At which share of Sb replaced by As does the mean nearest-neighbour distance of InAlSb2 (P-4m2) reach 2.5388 Å, within 0.0100 Å? Calculations with PET-OMat-S in UPET answer this. Runs are possible only at the following settings: 0, 25, 50, 75 and 100 %.

At 75 % the result is 2.5706 Å. Too high, with no direction known from one run. A second run at 100 % yields 2.5423 Å. That is close enough to the target, so the search stops here.